The question: at which strain along [11-20] under uniaxial stress does the volume per atom of MgCdTe2 (P3m1) reach 34.194 Å³, within 0.040 Å³? We answer it with PET-MAD-S 1.6 calculations in UPET. The setting is limited to a fixed set. It can take -3, -1.5, 0, +1.5 and +3 %, and nothing in between.

The first run is at 0 %. It gives 34.481 Å³. So far the value is too high. Physics helps here: stretching a crystal usually gives it more volume. The next run therefore uses −1.5 % and gives 34.306 Å³.

Draw a straight line through the last two points. It hits the target near −2.5 %. The next run is at −3 % and gives 34.111 Å³. No setting meets the target. −3 % and −1.5 % are neighbours, and 34.194 Å³ lies between their results. Neither result is within the tolerance. The closest is −3 %, with 34.111 Å³. A straight line between the two results reaches 34.194 Å³ at about −2.4 %.